This entry looks for the share of In replaced by Al at which In2O3 (R-3c) has a bulk modulus of 152.41 GPa, within 4.00 GPa. The runs use SevenNet-l3i5 in SevenNet 0.13.0. No setting other than 0, 25, 50, 75 and 100 % is open for a run.

The first calculation is done at 75 %. It gives 201.47 GPa.
Too high. A single run cannot show the direction, so 25 % is tried next. It gives 164.21 GPa.
The next setting comes from a straight line through the last two runs, which gives about 9 %. The nearest available choice is 0 %. The run there gives 150.58 GPa.
That meets the target. The answer is 0 %, with 150.58 GPa.